I want to know at which biaxial strain in the (001) plane the volume per atom of Fe5Ni (Cmmm) comes to 11.669 Å³, within 0.020 Å³. To find out, I run PBE calculations in GPAW 26.7.0. The settings at which I am able to carry out runs are -1.5, -0.75, 0, +0.75 and +1.5 %.

A run at 0 % comes first, and it yields 11.787 Å³. My result is too high at this point. Since stretching a crystal usually gives it more volume, the next setting should be −0.75 %. It gives 11.679 Å³. With this I have reached 11.669 Å³ within the tolerance, after two runs in all.